## Share of K replaced by Cs needed for a given transverse speed of sound of KBr (rock salt)

Which share of K replaced by Cs gives KBr (rock salt) a transverse speed of sound of 1.505 km/s, within 0.020 km/s? Runs with PET-OMAD-S in UPET are used to find it. Runs are available only at 0, 25, 50, 75 and 100 %.

Starting at 50 %, the calculation gives 1.383 km/s. The value is below the target. The direction is not yet known. A second run at 75 % gives 1.293 km/s. A linear estimate from the last two runs puts the target near 16 %. The closest setting is 25 %, which gives 1.508 km/s. The search finished after three runs. The last result is within the tolerance.